Among 11 crystals that contain cobalt, which one has a net spin moment per atom of 0.939 μB, within 0.030 μB? We calculate the net spin moment per atom one candidate at a time with vdW-DF-cx in SIESTA. Before any of this, the structures had been relaxed with a different method, PBE. From earlier calculations we already know the density of states near the Fermi level of each candidate, which is listed here:

| candidate | structure | DOS within 0.2 eV of the Fermi level (states/eV per atom) |
|---|---|---|
| Co2Cu2Ag | R3m | 1.001 |
| CoNiPt | P2/m | 1.192 |
| MnCoB8 | P2/m | 0.412 |
| Co3Cu2 | Immm | 1.063 |
| AlCoCu2 | Cmmm | 0.676 |
| CoRu2 | CdI2 type | 1.462 |
| TiAlCoIr | P4mm | 0.837 |
| Mn3CoSi4 | R3 | 0.732 |
| TiAlCoAg | P4mm | 0.894 |
| La2FeCoO6 | P4/mmm | 0.565 |
| Al5CoAg2 | P-3m1 | 0.452 |

What guides the choice is a trend in earlier results for crystals that contain cobalt: where the density of states near the Fermi level is higher, the net spin moment per atom is mostly larger too.

1. Beginning with AlCoCu2, we get a net spin moment per atom of 0.340 μB.
2. We're below the target, so we pick CoNiPt, whose density of states near the Fermi level of 1.192 states/eV per atom is higher. That gives 0.936 μB.

This is the one we wanted, and the search ends after two runs.